This memo sets out a search for the strain along a shortest lattice vector under uniaxial stress giving MoSeS (single layer) a band gap of 1.946 eV within 0.020 eV, using GLLB-SC calculations in GPAW 26.7.0. All structures were first relaxed at the PBE level. Only the settings 0, +1.2, +2.4 and +3.6 % are available for calculation.

At +3.6 % the result is 1.801 eV. Starting from an extreme setting produced a value that is too low, so every remaining candidate lies on the opposite side. Running +2.4 % next yields 1.937 eV. The value falls within tolerance, which concludes the search after two runs.